Among 11 crystals of space group P6_3/mmc, I want one whose shear modulus is 39 GPa, within 4 GPa. I run PET-OMat-S in UPET, one candidate after another. Earlier calculations give the mean nearest-neighbour distance of each candidate:

| candidate | mean nearest-neighbour distance (Å) |
|---|---|
| Ti2AlN | 2.2729 |
| WN | 2.1847 |
| Co3Ag | 2.4996 |
| CaMg2 | 3.2548 |
| Nb2MnCo3 | 2.5086 |
| MgF2 | 1.9433 |
| AlW3C2 | 2.2456 |
| AlMo4C3 | 2.2111 |
| LiErTa | 2.8042 |
| La2Sn | 3.3353 |
| ScTi2N | 2.3438 |

I rely on a trend seen in earlier results for crystals of space group P6_3/mmc: a larger mean nearest-neighbour distance usually means a lower shear modulus.

First candidate: La2Sn. Result: 20 GPa. That is below the target. Next is CaMg2, with a smaller mean nearest-neighbour distance of 3.2548 Å. Result: 14 GPa. The result for CaMg2 moved away from the target, against the rule of thumb. So the mean nearest-neighbour distance is not all that counts. I continue. Since that is too low, we pick LiErTa, whose mean nearest-neighbour distance is smaller at 2.8042 Å. Its result is 23 GPa. The last two results, joined by a straight line, point to a mean nearest-neighbour distance of about 2.0031 Å. I pick MgF2, at 1.9433 Å, and get 41 GPa. This crystal fits, which ends the search.